Dependence of the lattice parameter a of Sc2AlInN4 (Cm) on pressure

Calculations with PET-OMat-S in UPET are used to find the pressure at which Sc2AlInN4 (Cm) has a lattice parameter a of 10.411 Å, within 0.008 Å. The available settings are limited to 0, 2.5, 5 and 10 GPa.

A value of 10.490 Å results from the initial run at 0 GPa.

Because pressure usually shortens the lattice parameters, and the value so far is too high, the search was moved to 2.5 GPa. A value of 10.448 Å was found.

From a straight line through the two most recent results, the target is expected near 4.7 GPa. At 5 GPa, the closest available setting, 10.408 Å is obtained.

This is within the tolerance, and the search ends after three runs.

The table below lists every run described above, in the order performed.

| pressure (GPa) | a (Å) |
|---|---|
| 0 | 10.490 |
| 2.5 | 10.448 |
| 5 | 10.408 |